## Target minimum direct gap for HfGeO4 (Cmmm): search over biaxial strain in the (001) plane

The biaxial strain in the (001) plane is sought at which HfGeO4 (Cmmm) has a minimum direct gap of 3.30 eV, to within 0.01 eV. The minimum direct gap is calculated with HSE06 using VASP 6.6.1. The calculations used structures previously relaxed with r2SCAN. Runs can be performed at 0, +1, +2 and +3 %, and at no other setting.

A first calculation at 0 % gives 3.39 eV. The first run used the extreme setting at one end of the available range, and its value was already too high. Only settings on one side of it could therefore bring the value down, and the next run used +1 %, which gave 3.34 eV. A straight line through the last two runs reaches the target at about +1.8 %. The nearest available setting is +2 %, which gives 3.30 eV. This is within the tolerance, and the search was stopped after three runs.